## Strain along [11-20] under uniaxial stress required for a target density in PtSn (NiAs type)

A target density of 12.46 g/cm³, with a tolerance of 0.01 g/cm³, is set for PtSn (NiAs type). The required strain along [11-20] under uniaxial stress is located by calculations with PET-OMat-S in UPET. Runs are possible only at the following settings: -2, -1, 0, +1 and +2 %.

The search is started at 0 %, where 12.53 g/cm³ is obtained.

The value obtained so far is too high. Since stretching a crystal usually lowers its density, +2 % was run next, and 12.46 g/cm³ was obtained.

This is within the tolerance, and the search ends after two runs.